## Finding the pressure that gives TiB2 (P6/mmm) the wanted shear modulus

The task is to find the pressure that brings the shear modulus of TiB2 (P6/mmm) to 283 GPa, within 1 GPa, using PBEsol in VASP 6.6.1. Our options for the calculation are 0, 2.5, 5 and 7.5 GPa. Any answer has to be one of these.

Starting with 7.5 GPa, the result is 289 GPa.

Look at where we started: an end of the range, and the value was already too high. Only one direction is left, so we go to 2.5 GPa, which gives 277 GPa.

A straight line through the last two runs hits the target at about 5.0 GPa. The nearest available setting is 5 GPa, and there we get 283 GPa.

So we are within the tolerance of the target and can stop here.